### Finding the strain along [001] under uniaxial stress that gives CoRu7 (Amm2) a target density

The density of CoRu7 (Amm2) depends on the strain along [001] under uniaxial stress, and PBEsol runs in VASP are used to find where it reaches 12.26 g/cm³, within 0.01 g/cm³. The set of permitted settings is limited to -1, -0.5, 0, +0.5 and +1 %.

The initial run is made at 0 % and gives 12.29 g/cm³. It is known that stretching a crystal usually lowers its density. As the value so far is too high, +1 % is the appropriate next setting. It yields 12.23 g/cm³. The linear estimate from the last two runs is about +0.50 %. The run at +0.5 %, the closest available setting, gives 12.26 g/cm³. This is within the tolerance of the target, and the search ends after three runs.